**Target mean nearest-neighbour distance for Ba2FeSnO6 (P4/mmm): search over strain along [001] under uniaxial stress**

The question for Ba2FeSnO6 (P4/mmm) is which strain along [001] under uniaxial stress gives a mean nearest-neighbour distance of 2.1199 Å within 0.0004 Å. Runs with PBEsol in VASP settle it. Calculations can be done at -2.25, -1.5, -0.75 and 0 % only, which sets the resolution of the answer.

Starting from 0 %, the calculation returns 2.1258 Å. The value so far is too high. Since stretching a crystal usually moves its atoms apart, the next run moves to −0.75 %. It gives 2.1229 Å. Drawing a straight line through the last two points gives about −1.53 %. The nearest setting we can use, −1.5 %, yields 2.1201 Å. The result is close enough to 2.1199 Å, and no further runs are needed.

Every run described above appears in the following table, in order of execution.

```
strain (%)	mean nearest-neighbour distance (Å)
0	2.1258
-0.75	2.1229
-1.5	2.1201
```